Which of 11 crystals that contain antimony has a maximum zone-centre phonon frequency without LO shift of 413.44 cm⁻¹, within 10.00 cm⁻¹? We calculate the maximum zone-centre phonon frequency without LO shift for one candidate at a time, using GFN1-xTB in tblite.

For every candidate, the mean nearest-neighbour distance is already known from earlier calculations. Here they are.

```json
[
  {"candidate": "Ga4SbAs5 (Cm)", "mean nearest-neighbour distance (Å)": 2.493},
  {"candidate": "Ga5SbAs4 (I-4m2)", "mean nearest-neighbour distance (Å)": 2.519},
  {"candidate": "B5SbN6 (R32)", "mean nearest-neighbour distance (Å)": 1.524},
  {"candidate": "Ga4SbAs2P3 (R3m)", "mean nearest-neighbour distance (Å)": 2.465},
  {"candidate": "In7Sb2P5 (R3m)", "mean nearest-neighbour distance (Å)": 2.607},
  {"candidate": "Al6SbAs5 (P3m1)", "mean nearest-neighbour distance (Å)": 2.417},
  {"candidate": "Ga7SbAs6 (I-4m2)", "mean nearest-neighbour distance (Å)": 2.514},
  {"candidate": "In4SbAsP2 (P-4m2)", "mean nearest-neighbour distance (Å)": 2.622},
  {"candidate": "Ga3InSbN3 (Pmm2)", "mean nearest-neighbour distance (Å)": 2.133},
  {"candidate": "Al3GaSbAs3 (R3m)", "mean nearest-neighbour distance (Å)": 2.444},
  {"candidate": "Ga5SbAs3P (R3m)", "mean nearest-neighbour distance (Å)": 2.491}
]
```

We can make use of earlier results for crystals that contain antimony. In those, the mean nearest-neighbour distance and the maximum zone-centre phonon frequency without LO shift mostly move in opposite directions, so a larger mean nearest-neighbour distance points to a lower maximum zone-centre phonon frequency without LO shift. The first candidate is B5SbN6, which gives 1525.56 cm⁻¹. Too high. To bring the value down, we move to a larger mean nearest-neighbour distance. The next candidate is Ga4SbAs2P3 with 2.465 Å, and it gives 330.89 cm⁻¹. The last two results define a straight line. It reaches the target at a mean nearest-neighbour distance of roughly 2.400 Å, so we take Al6SbAs5, with 2.417 Å. The result is 410.48 cm⁻¹. That is close enough to 413.44 cm⁻¹, and the search ends with this crystal.